Finding the strain along [001] under uniaxial stress that gives Ga3In3Sb5P (Pm) the mean nearest-neighbour distance I want

The aim is to locate the strain along [001] under uniaxial stress for which the mean nearest-neighbour distance of Ga3In3Sb5P (Pm) comes to 2.622 Å within 0.001 Å, using PBEsol in VASP. Keep in mind that the available settings are limited to 0, +0.8, +1.6 and +2.4 %.

The search begins at 0 %, which gives 2.616 Å.

At this point the result is too low. We know that stretching a crystal usually moves its atoms apart, so the search moves to +0.8 %, and that run gives 2.621 Å.

That meets the target within the tolerance, so we can stop here.